Using MACE-MPA-0 in MACE, we search for the strain along [100] under uniaxial stress at which the density of HfGeSn2O8 (Cmm2) equals 7.07 g/cm³ within 0.01 g/cm³. You can only run the calculation at the following settings: -3, -1.5, 0, +1.5 and +3 %.

The calculation at 0 % comes out at 7.22 g/cm³.

So far the value is too high. Since stretching a crystal usually lowers its density, the next run uses +3 %, which gives 7.07 g/cm³. We are within the tolerance now, so the search stops here after two runs.